Finding the biaxial strain in the (0001) plane that gives Mg6TeSeS4 (P3) a set minimum direct gap

The aim is to find the biaxial strain in the (0001) plane that gives Mg6TeSeS4 (P3) a minimum direct gap of 4.329 eV, to within 0.008 eV. We run calculations with PBE0@PBE in GPAW to find it. The crystal structures were relaxed with PBEsol before these calculations. Only the following settings are possible for the runs: -3.6, -2.4, -1.2 and 0 %.

The first result, at -3.6 %, is 4.177 eV.

The search started at one end of the range, and the result was too low. That leaves only the settings on one side. I chose -2.4 % for the next run. The result was 4.250 eV.

The last two runs give a linear estimate of about -1.1 %. The nearest available setting is -1.2 %. It gives 4.300 eV.

We draw a straight line through the last two results. It meets the target at about -0.5 %. So we run at 0 %, the closest available setting, and get 4.333 eV.

This result is within the tolerance. The search took four runs in total.